The question to be answered is which of 9 crystals that contain sulfur has a band gap of 1.02 eV, within 0.04 eV. The band gap is calculated for one candidate at a time with OFR2 in VASP. The geometries were taken from an earlier relaxation carried out with r2SCAN+D3(BJ). Below, each candidate is listed together with its known mean atomic mass.

| candidate | mean atomic mass (u) |
|---|---|
| TaNbS4 (P-6m2) | 67.0 |
| TaWS4 (R3m) | 82.2 |
| TaS2 (P6_3/mmc) | 81.7 |
| WS2 (P6_3/mmc) | 82.7 |
| Bi2TeS2 (R-3m) | 121.9 |
| W4Se7S (Cm) | 110.0 |
| TaS2 (R3m) | 81.7 |
| Sb2AsS2 (C2/m) | 76.5 |
| Bi4Te2SeS3 (Pm) | 126.6 |

Earlier results for crystals that contain sulfur show a tendency for a higher mean atomic mass to go with a larger band gap, and this tendency guides the search.

A first calculation is made for TaS2 (P6_3/mmc), giving 0.00 eV.

A value below the target calls for a crystal with a higher mean atomic mass. The choice falls on Bi2TeS2 (121.9 u), which yields 1.23 eV.

If the last two results are joined by a straight line, the target corresponds to a mean atomic mass of roughly 115.0 u. Among those not yet calculated, W4Se7S (110.0 u) is nearest, and the result is 1.02 eV.

The search is concluded here, as this crystal gives the required value.